**The hunt through films that contain silicon for a given work function**

The goal is a crystal with a work function of 3.94 eV, within 0.04 eV, from a pool of 11 films that contain silicon. Calculations with PBE, run in GPAW, check the candidates one by one. The following table lists the mean nearest-neighbour distance of the candidates, known from earlier calculations.

```
candidate	crystal structure	film	mean nearest-neighbour distance (Å)
NiRuSiGe(001)	P2_1/m	6.5 Å	2.34
Si2GeC(11-20)	P3m1	5.3 Å	2.00
ZrMoSi(110)	Fmmm	6.6 Å	2.61
NbV2Si6(001)	C222	12.9 Å	2.50
PdPtSi2(010)	–	7 Å, Pd at the surface	2.41
TiSi3C4(11-20)	P3m1	4.7 Å	1.85
LaPt2Si2(100)	P4/nmm	6.5 Å	2.58
Ti4PdSi(11-20)	P-6m2	4.5 Å	2.61
Ti3Pt3SiGe2(11-20)	P3m1	6.3 Å	2.51
LaCeAl2Si2(010)	Imm2	4.3 Å	2.65
TiWSi2(010)	P-6m2	5.9 Å	2.51
```

A pattern from earlier results for films that contain silicon helps here: those whose mean nearest-neighbour distance is larger mostly have a work function that is smaller. The search starts with ZrMoSi(110), whose work function turns out to be 3.79 eV. That is too low, so the next candidate should have a smaller mean nearest-neighbour distance: Ti3Pt3SiGe2(11-20), at 2.51 Å. It gives 4.26 eV. A linear estimate from the last two results points to a mean nearest-neighbour distance near 2.58 Å. The closest remaining candidate is LaPt2Si2(100), with 2.58 Å, and its result is 3.95 eV. The value lies within the tolerance, which makes this crystal the answer to the search.